**Searching single layers for one with a wanted in-plane Young's modulus**

Finding which of the 10 single layers has an in-plane Young's modulus of 80 N/m, within 1 N/m, meant calculating the candidates one after the other, which I did with PET-OMat-S+D3(BJ) in UPET. The following table gives the mean nearest-neighbour distance of all the candidates, as found in earlier calculations.

```
candidate	mean nearest-neighbour distance (Å)
AlInTe2	2.71
BAs	1.95
Y2Se3	2.80
PbI2	3.24
Al2SeS	2.39
BiSbTe3	3.05
CdPO3	1.73
In2SeS	2.60
GeSeS	2.48
In6TeSe3S2	2.63
```

For single layers, earlier results show the mean nearest-neighbour distance and in-plane Young's modulus mostly move in opposite directions: where the mean nearest-neighbour distance is larger, the in-plane Young's modulus is mostly lower. That guided the choice.

The search began with BiSbTe3, at 45 N/m. Being too low, the result pointed to a crystal with a smaller mean nearest-neighbour distance. That was GeSeS, at 2.48 Å, with a result of 62 N/m. A linear estimate from the last two results gives a mean nearest-neighbour distance of roughly 1.88 Å, so I took BAs, the nearest of those left at 1.95 Å, and got 114 N/m. On a straight line through the previous two points the target falls at a mean nearest-neighbour distance of about 2.30 Å. Taking the nearest candidate left, Al2SeS (2.39 Å), gave 74 N/m. We have now finished four runs without finding a suitable crystal. Taken together, the search rule and the results suggest a mean nearest-neighbour distance somewhere between 1.95 Å and 2.39 Å, with 80 N/m as the value we were after, but there is no candidate left to try in that range. For reference, the closest value came from Al2SeS, which gave 74 N/m.